This search looks for the strain along [001] under uniaxial stress that gives CsSnI3 (cubic perovskite) a mean nearest-neighbour distance of 3.3682 Å, with a tolerance of 0.0010 Å. All runs use r2SCAN in VASP. Runs are available only at -1.6, -0.8, 0, +0.8 and +1.6 %.

At 0 %, the first result is 3.3802 Å. So far the value was too high. The next setting, −1.6 %, lies on the side indicated by the fact that stretching a crystal usually moves its atoms apart. Its result was 3.3563 Å. A linear estimate points to roughly −0.80 %, so the next run is at the nearest setting, −0.8 %. It gives 3.3683 Å. The value is close enough to the target, so no further run is needed. The search took three runs.